### Screening crystals of space group Pm-3n for a wanted density

Which of 11 crystals of space group Pm-3n has a density of 2.8 g/cm³, within 0.2 g/cm³? To answer this, candidates are calculated one after another with r2SCAN in the unnamed code.

The following table gives the known mean atomic mass of each candidate.

```
candidate,mean atomic mass (u)
In,114.82
Rb,85.47
V,50.94
Al,26.98
Ti,47.87
Bi,208.98
S,32.06
C,12.01
As,74.92
Cd3O,88.31
Mn,54.94
```

For crystals of space group Pm-3n, earlier results show that a higher mean atomic mass mostly goes with a higher density, and the choice of candidates followed this trend.

We start with In, which gives a density of 7.0 g/cm³. Because this is too high, we move to a lower mean atomic mass and calculate S, whose mean atomic mass is 32.06 u. This gives 3.3 g/cm³. The last two results give a linear estimate of about 20.88 u for the mean atomic mass. Among the candidates left, Al is closest with 26.98 u, and its result is 2.7 g/cm³. This crystal meets the target within the tolerance, which ended the search after three runs.